The biaxial strain in the (0001) plane is sought at which Li2TaNbO6 (R3) has a strain normal to the plane of -0.6 % (tolerance 0.1 %). Runs are done with SevenNet-0 in SevenNet 0.13.0. No settings other than -2, -1, +1 and +2 % can be run.

Run 1 at +2 %: -1.2 %. The result so far is too low, and a crystal that is stretched in a plane usually gets thinner across it. On that basis the search continues with +1 %, which returns -0.6 %. The search ends here, since the result is close enough to the target. Total: two runs.